The target is a change in volume per atom of -3.58 % for TiH2 (fluorite), within 0.10 %, and the variable to adjust is the pressure. Each run was a calculation with r2SCAN in GPAW. The calculations were limited to the settings 1.5, 3, 4.5 and 6 GPa. Any answer therefore refers to one of these values rather than to a point in between.

At 4.5 GPa, the first calculation gives -2.79 %. As the value is too high and the right direction is not yet known, the next run was at 3 GPa. It gives -1.90 %. A straight line through the last two runs reaches the target at about 5.8 GPa. The nearest available setting is 6 GPa, which gives -3.64 %. As this falls within the tolerance, no further runs were needed.